# Which of the films with (010) faces has the wanted electron affinity

Using PBEsol in VASP, we calculate the electron affinity of candidates from a set of 8 films with (010) faces, one at a time, until one lies within 0.060 eV of 3.101 eV. Before running these calculations, we relaxed all structures with r2SCAN. Here are the band gaps of the candidates, all from earlier calculations.

```json
[
  {"candidate": "B4PN3(010)", "crystal structure": "Cm", "film": "6.8 Å", "band gap (eV)": 1.12},
  {"candidate": "AlBN2(010)", "crystal structure": "Pmc2_1", "film": "10.1 Å", "band gap (eV)": 2.19},
  {"candidate": "Al6SbAs3P2(010)", "crystal structure": "Cm", "film": "12.1 Å", "band gap (eV)": 1.36},
  {"candidate": "CaCl2(010)", "crystal structure": "Pnnm", "film": "9.7 Å", "band gap (eV)": 5.22},
  {"candidate": "Al2GaAs3(010)", "crystal structure": "Imm2", "film": "12.2 Å", "band gap (eV)": 0.97},
  {"candidate": "HfTiS4(010)", "crystal structure": "Pc", "film": "18.6 Å", "band gap (eV)": 0.65},
  {"candidate": "Pb5Se2S3(010)", "crystal structure": "Immm", "film": "9.2 Å", "band gap (eV)": 0.86},
  {"candidate": "Sc2InN3(010)", "crystal structure": "Immm", "film": "9.2 Å", "band gap (eV)": 1.13}
]
```

The choice is guided by what earlier results show for films with (010) faces: where the band gap is larger, the electron affinity is mostly smaller.

The first candidate is Al2GaAs3(010), and its electron affinity comes out as 4.196 eV. Since the result is too high, the next candidate should have a larger band gap. We take AlBN2(010) (2.19 eV) and get 3.124 eV. With this result, the crystal we were after has been found.